Which of 15 crystals that contain lithium has an effective hole mass of 2.091 mₑ, within 0.100 mₑ? To find out, we run GLLB-SC calculations in GPAW 26.7.0, one candidate per run. One thing to keep in mind is that the structures were relaxed beforehand with a different method, PBE. The table below lists the band gap of each candidate, known from earlier calculations.

| candidate | band gap (eV) |
|---|---|
| LiNbO3 (R-3) | 6.50 |
| Li2TiPbO4 (I-4m2) | 1.27 |
| NaLiSe (half-Heusler) | 5.07 |
| LiCuO (I4/mmm) | 2.78 |
| Li2CuTeS3I (Cm) | 2.18 |
| Li2ZnSnSe4 (I-4) | 2.76 |
| Li2TaAsO6 (R3) | 4.78 |
| LiTaO3 (R-3) | 7.07 |
| Li2MgSi2O6 (R-3) | 6.81 |
| Li3TaTe4O12 (P1) | 4.94 |
| Li3Bi (P6_3/mmc) | 1.23 |
| KLiTa2O6 (R3) | 4.97 |
| NaLiNb2O6 (R3) | 5.62 |
| Li2GeTeO6 (R3) | 3.44 |
| Li3Sb (Fm-3m) | 1.66 |

Because earlier results for crystals that contain lithium show a larger band gap mostly paired with a larger effective hole mass, the band gap guides which candidate to try.

First up is KLiTa2O6, at 1.885 mₑ.

This undershoots. The search turns to NaLiSe, whose band gap is larger at 5.07 eV. The result is 0.905 mₑ.

That didn't go as expected. With NaLiSe we landed further from the target, so clearly the band gap isn't all that matters. As the result lies below the target, LiTaO3 is chosen next for its larger band gap of 7.07 eV. It yields 2.129 mₑ.

Here we have it: this crystal is the one we wanted.